The following question is considered: at which biaxial strain in the (0001) plane is a density of 8.41 g/cm³ obtained for Ru2B3 (P6_3/mmc), within 0.01 g/cm³? It is answered by calculations with LDA in VASP. The settings open to calculation are restricted to -1, -0.5, 0, +0.5 and +1 %.

A first calculation is made at -0.5 %, giving 8.61 g/cm³. The value obtained so far is too high. Since stretching a crystal usually lowers its density, the next run is made at +0.5 %, which gives 8.47 g/cm³. A straight line drawn through the last two points meets the target at about +0.93 %. The next run is carried out at the nearest available setting, +1 %, with the result 8.41 g/cm³. With this result the target of 8.41 g/cm³ is reached within the tolerance, and the search is ended.